**Setting the band gap of MoSeS (P-6m2) by biaxial strain in the (0001) plane**

At which biaxial strain in the (0001) plane does the band gap of MoSeS (P-6m2) reach 0.795 eV, within 0.007 eV? Calculations with PBE+D3(BJ) in VASP answer this question. Runs are restricted to -2.25, -1.5, -0.75 and 0 %, and no intermediate settings can be computed.

Starting at -2.25 %, the calculation yields 0.821 eV.

A value that is too high, from a first run at an extreme setting, leaves settings on one side only. Next in line was -0.75 %, which gave 0.775 eV.

From a linear estimate through the last two runs, the target lies at about -1.40 %. The closest setting, -1.5 %, gives 0.798 eV.

With this, the search is complete after three runs.

For reference, the complete set of runs is tabulated here in chronological order.

| strain (%) | band gap (eV) |
|---|---|
| -2.25 | 0.821 |
| -0.75 | 0.775 |
| -1.5 | 0.798 |